The question for this entry: at which share of P replaced by As does the lattice parameter b of AlIn5P6 (Pmm2) reach 12.807 Å, within 0.020 Å? We answer it with r2SCAN calculations in GPAW. Runs are possible only at 0, 33.3, 66.7, 83.3 and 100 %.

Our first setting is 0 %. It gives 12.373 Å.

With the first run at an end of the range and its value too low, there is just one side left to search. Next in line is 33.3 %, giving 12.498 Å.

Going further in the same direction, we run at 83.3 % and obtain 12.755 Å.

Drawing a straight line through the last two points puts the target near 93 %. So we go to 100 %, which gives 12.800 Å.

This is close enough to the target of 12.807 Å, and the search stops after four runs.